This experiment searches 13 crystals that contain niobium for a longitudinal speed of sound of 5.3 km/s, with a tolerance of 0.1 km/s. The longitudinal speed of sound of each candidate is obtained separately with r2SCAN in the unnamed plane-wave code. Already available for all candidates is the mean atomic mass, tabulated below.

| candidate | structure | mean atomic mass (u) |
|---|---|---|
| Ta3NbC4 | Cmmm | 85.47 |
| NbSi3N4 | Pm-3m | 29.15 |
| LuNbSi2O8 | I-4m2 | 37.67 |
| NaLiNb2O6 | R3 | 31.17 |
| ZrNb | Cmmm | 92.06 |
| ZrTaNb2N4 | P-6m2 | 64.25 |
| NbMo | P4/mmm | 94.43 |
| Hf2NbC2N | P3m1 | 81.32 |
| NbAl6W | Cmmm | 54.83 |
| Nb5VNi2 | P-4m2 | 79.11 |
| Hf2TaNbC4 | P4/mmm | 84.86 |
| NbW4 | R-3m | 165.65 |
| TiNb2GeC4 | P3m1 | 44.29 |

Earlier results for crystals that contain niobium show that those with a higher mean atomic mass mostly have a lower longitudinal speed of sound. This guides the choice of candidates.

The calculation of Nb5VNi2, as first candidate, yields 6.0 km/s. Too high. Moving to a higher mean atomic mass, the search takes NbMo, whose mean atomic mass is 94.43 u, and obtains 5.9 km/s. This is too high, so a crystal with a higher mean atomic mass is taken next: NbW4, with 165.65 u. It gives 5.3 km/s. The crystal sought has thus been found, and the search is complete.